Target: a maximum zone-centre phonon frequency without LO shift of 255.05 cm⁻¹ within 7.00 cm⁻¹, among 13 crystals that contain palladium. Each candidate is calculated in turn with MACE-MPA-0 in MACE. Each candidate's volume per atom is already known from earlier calculations:

| candidate | volume per atom (Å³) |
|---|---|
| CoPdSiGe (P4mm) | 13.53 |
| PdPtGe2 (Pmn2_1) | 16.63 |
| Pd3PtSiGe3 (Pm) | 16.12 |
| Co3Pd (Cu3Au type) | 12.16 |
| Fe3Co2Pd7 (P-4m2) | 14.11 |
| AgAuPd2Sn2 (P3m1) | 18.56 |
| Co3Pd3Mo2 (Pmmm) | 13.51 |
| PrPd2Sb2 (I4/mmm) | 23.00 |
| Ag4Pd (Ccce) | 19.71 |
| Ni3PdSiGe (P2_1/m) | 12.32 |
| CoPd2PtGe4 (Pm) | 15.66 |
| FePd3 (Pmmm) | 14.79 |
| SrCa2Pd3O6 (Cmmm) | 13.19 |

Among crystals that contain palladium, those with a larger volume per atom have mostly had a lower maximum zone-centre phonon frequency without LO shift in earlier results, which guides the search.

Starting with Pd3PtSiGe3: maximum zone-centre phonon frequency without LO shift 308.54 cm⁻¹. The value is above the target, so the next candidate has a larger volume per atom. This is AgAuPd2Sn2 (18.56 Å³), which gives 140.88 cm⁻¹. A straight line through the last two results puts the target at a volume per atom of about 16.90 Å³. Nearest among those left is PdPtGe2 (16.63 Å³), giving 215.75 cm⁻¹. After three runs, the search stops without a result. Its rule and the values found so far call for a volume per atom between 16.12 Å³ and 16.63 Å³, and no candidate left to try lies in that range. The closest value, 215.75 cm⁻¹, belongs to PdPtGe2.